The aim is to find the strain along [001] under uniaxial stress at which V4CN3 (Pm-3m) has a density of 6.385 g/cm³, to within 0.005 g/cm³. Each trial setting is calculated with GFN1-xTB using tblite. Runs are available at -3.6, -2.4, -1.2 and 0 % and at no other settings.

The first run, at 0 %, gives 6.348 g/cm³.

The value obtained so far is too low. Since stretching a crystal usually lowers its density, the next run uses −1.2 %, which gives 6.384 g/cm³.

That is within the tolerance, and the search stops here, after two runs in total.